# Isotopically pure lattice thermal conductivity at 300 K of Al2SbP (P-4m2) and the pressure required for a given value

At what pressure does the isotopically pure lattice thermal conductivity at 300 K of Al2SbP (P-4m2) reach 31.14 W/(m K), within 0.30 W/(m K)? Calculations with PBEsol in VASP 6.6.1 are used to answer this. The available runs are limited to the settings 0, 1, 2 and 4 GPa.

Starting at 4 GPa, one obtains 27.79 W/(m K). The search began at the end of the range. That first value was too low. So the remaining settings all lie on one side. Next comes 1 GPa, which gives 32.33 W/(m K). Linear estimation from the last two runs suggests 1.8 GPa. Taking the nearest available setting, 2 GPa, one obtains 31.21 W/(m K). The search concludes at 2 GPa, where the value of 31.21 W/(m K) satisfies the target of 31.14 W/(m K), after three runs.